# Tuning the maximum zone-centre phonon frequency without LO shift of Ge (P6_3/mmc) by pressure

For Ge (P6_3/mmc), the pressure is adjusted until the maximum zone-centre phonon frequency without LO shift comes to 307.51 cm⁻¹, within 1.00 cm⁻¹. The maximum zone-centre phonon frequency without LO shift is calculated with r2SCAN in VASP. Runs are available only at 0, 1.5, 3 and 4.5 GPa.

Run one is at 4.5 GPa and gives 316.47 cm⁻¹.

The starting setting was the most extreme one available. Its value exceeded the target. Settings on the far side do not exist, so the search moved the other way. With 3 GPa, the value is 311.07 cm⁻¹.

A linear estimate from the last two runs puts the target near 2.0 GPa. The closest setting is 1.5 GPa, which gives 305.29 cm⁻¹.

The settings 1.5 GPa and 3 GPa are neighbours. The target of 307.51 cm⁻¹ lies between their results. Neither result is within the tolerance. The closer one is 1.5 GPa, with 305.29 cm⁻¹. A straight line between the two results reaches the target at about 2.1 GPa.